The question is at which strain along [010] under uniaxial stress the volume per atom of Si3Ge2SnC2 (Pmm2) reaches 16.31 Å³, within 0.01 Å³. I approached it with PBEsol calculations in VASP. It should be said that the calculations are restricted to -1.5, -0.75, 0, +0.75 and +1.5 %.

At +1.5 %, the calculation gives 16.36 Å³. At this point the result is too high. It is known that stretching a crystal usually gives it more volume, so the search moves to 0 %. This gives 16.27 Å³. Linearly, the target would be reached at about +0.67 %. The nearest setting available is +0.75 %, and it yields 16.31 Å³. That is close enough to the target of 16.31 Å³, and the search concludes after three runs.